We look for the biaxial strain in the (001) plane that brings the minimum direct gap of ZnCd2WN4 (Pc) to 2.008 eV. A deviation of 0.010 eV is allowed. The method is r2SCAN, in VASP. Runs are possible only at -1.5, -0.75, 0, +0.75 and +1.5 %.

The first run is at 0 %. It gives 1.943 eV.
This is below the target. With only one run, the direction is unclear. So we also run at +0.75 %. The result is 1.870 eV.
The last two runs give a straight line. It reaches the target at about -0.67 %. We run at -0.75 %, the nearest setting, and get 2.014 eV.
That is close enough. The search took three runs.